The task is to find the biaxial strain in the (001) plane at which CdPb2Te2Se (I4mm) has a volume per atom of 32.006 Å³, to within 0.080 Å³. The volume per atom is calculated with PBE in VASP. We are restricted to runs at 0, +1, +2 and +3 %.

Starting at +3 %, we obtain 33.047 Å³.

The value so far is too high. Since stretching a crystal usually gives it more volume, the next setting to try is +1 %, which gives 31.998 Å³.

With 31.998 Å³ at +1 %, the target is met. In all, two runs were needed.

Interpolated between the runs, the value would equal 32.006 Å³ at about +1.02 %.